Using rev-vdW-DF2 in VASP, we determine the share of Te replaced by S at which GeSnSb4Te8 (Cm) attains a formation energy of −0.1763 eV/atom, to within 0.0100 eV/atom. We compute this quantity only at 0, 37.5, 50, 75 and 100 %.

The search begins at 0 %, which yields −0.1403 eV/atom. Because the first run sits at an extreme setting and its value exceeds the target, every remaining candidate lies on one side. The next run uses 50 % and yields −0.2277 eV/atom. From a linear estimate, the target lies at about 21 %. The nearest setting we can use is 37.5 %, and it yields −0.2035 eV/atom. The neighbouring settings 0 % and 37.5 % bracket the target of −0.1763 eV/atom, yet both results lie outside the tolerance. Setting 37.5 % comes closest at −0.2035 eV/atom. Linear interpolation between the two places the target near 21 %.